Which of 9 crystals that contain silver has an effective electron mass of 0.32 mₑ, within 0.02 mₑ? Calculations with LDA in FLEUR MaX-R8.1 are run for one candidate at a time. Before these calculations, all structures had been relaxed with PBEsol. Earlier calculations give the band gap of each candidate. The values are listed below.

| candidate | structure | band gap (eV) |
|---|---|---|
| K3AgBr4 | Pm-3m | 1.2 |
| TaAgO3 | cubic perovskite | 1.5 |
| ScAgO2 | P6_3/mmc | 2.2 |
| K2Ag2TeSe | P4mm | 0.4 |
| ScAgSe2 | P-3m1 | 0.4 |
| Cs2AgBiBr6 | Fm-3m | 1.0 |
| Ti2Ag5F13 | C2/m | 1.7 |
| RbKAlAgF6 | F-43m | 2.8 |
| KAg3Br4 | Pm-3m | 0.5 |

For crystals that contain silver, those with a larger band gap have mostly shown a larger effective electron mass in earlier results. The choice of the next candidate follows this pattern.

1. For the first candidate, RbKAlAgF6, the effective electron mass is 0.52 mₑ.
2. The target lies below this value. The next crystal should have a smaller band gap, and ScAgO2, at 2.2 eV, is chosen. Its result is 0.59 mₑ.
3. For ScAgO2, the value moved the wrong way. The band gap alone does not determine the result. Further candidates are examined. Since the result is too high, a candidate with a smaller band gap is chosen. K3AgBr4 has a band gap of 1.2 eV and gives 0.27 mₑ.
4. Fitting a straight line through the last two results points to a band gap of about 1.4 eV. TaAgO3 is the closest candidate left, at 1.5 eV, and gives 0.32 mₑ.

It meets the target of 0.32 mₑ within the tolerance. The search ends after four runs.